For NbO (Pm-3m) I look for the pressure that brings the shear modulus to 158.80 GPa within 0.40 GPa. The runs are PBEsol calculations done in VASP. For this question I am restricted to runs at 0, 1.5, 3 and 6 GPa.

I start at 0 GPa and obtain 156.40 GPa.

The first run used a setting at one end of the available range, and its result was too low. Only the settings on one side of it are left, so I run 3 GPa next. It gives 160.65 GPa.

From the last two runs, a straight line points to about 1.7 GPa. At 1.5 GPa, the nearest available setting, the result is 158.56 GPa.

The result falls inside the tolerance, and I stop the search at this point.

All runs mentioned above appear in the following table in the order of their making.

```
pressure (GPa)  shear modulus (GPa)
0                            156.40
3                            160.65
1.5                          158.56
```